## Tuning the minimum direct gap of NbFeSb (half-Heusler) by strain along [001] under uniaxial stress

Target: a minimum direct gap of 1.157 eV ± 0.009 eV for NbFeSb (half-Heusler). Parameter varied: strain along [001] under uniaxial stress. Method: PBEsol, Elk. The available settings are limited to 0, +1.5, +3 and +4.5 %, and each run uses one of these.

First setting: 0 %. Result: 1.219 eV. The first run used an end setting of the range and its result was too high, so only settings on one side remain. The next is +3 %, which gives 1.102 eV. A straight line through the last two runs reaches the target at about +1.6 %. The nearest available setting is +1.5 %, which gives 1.160 eV. This meets the target of 1.157 eV within the tolerance, and the search stops here.